Calculations with MACE-MPA-0+D3(BJ) in MACE were used to locate the pressure at which the mean nearest-neighbour distance of InBi3S6 (R3m) came to 2.7137 Å, within 0.0006 Å. Only the settings 0, 0.5, 1 and 1.5 GPa were available for the calculations.

The search began at 0 GPa, which gave 2.7181 Å.
The value obtained so far was too high. Since pressure usually brings the atoms closer together, the search moved to 1 GPa, which gave 2.7098 Å.
Drawing a straight line through the last two points gave an estimate of about 0.53 GPa. The nearest available setting was 0.5 GPa, which gave 2.7138 Å.
With this value within the tolerance, the search ended.